Finding the share of Sn replaced by Ge at which HfNiSn (half-Heusler) reaches a target bulk modulus

Calculations with PBEsol in VASP are used to locate the share of Sn replaced by Ge at which HfNiSn (half-Heusler) has a bulk modulus of 148.24 GPa, within 0.90 GPa. Calculations are available only at 0, 25, 50, 75 and 100 %.

A first calculation at 0 % yields 140.67 GPa. A value that is too low at the extreme setting of the range leaves only one direction open. The search continued with 25 % and obtained 144.26 GPa. A straight line through the previous two results crosses the target at about 53 %. Taking the nearest available setting, 50 %, yields 148.09 GPa. This lies within the tolerance, and the search ends after three runs.